The biaxial strain in the (001) plane is varied until the volume per atom of NiSi3P4 (I-42m) comes to 17.41 Å³, within 0.03 Å³. The runs use PBEsol in VASP. The available settings are -1, 0, +1 and +2 %, and no others can be run.

The first run, at 0 %, gives 17.25 Å³.

The current result is too low, and stretching a crystal usually gives it more volume. The search therefore continues with +2 %, which gives 17.60 Å³.

A straight line through the last two runs reaches the target at about +0.9 %. The nearest available setting is +1 %, which gives 17.42 Å³.

That meets the target within the tolerance, so the search finishes with three runs.

All runs are collected here in the order they were carried out.

```
strain (%)  volume per atom (Å³)
0                          17.25
2                          17.60
1                          17.42
```